# Finding the biaxial strain in the (001) plane at which Rb2KInF6 (Fm-3m) reaches a wanted volume per atom

Using SevenNet 0.13.0 with SevenNet-l3i5, we search for the biaxial strain in the (001) plane at which the volume per atom of Rb2KInF6 (Fm-3m) equals 21.412 Å³, allowing 0.060 Å³. Runs can be performed at 0, +1.2, +2.4 and +3.6 %, but not at any intermediate setting.

A first run at 0 % gives 20.147 Å³. So far the value is too low. We know that stretching a crystal usually gives it more volume, so the search continues with +2.4 % and obtains 20.968 Å³.

A straight line through the last two runs reaches the target at about +3.7 %. The nearest available setting, +3.6 %, gives 21.393 Å³. This is within the tolerance, so the search ends here after three runs.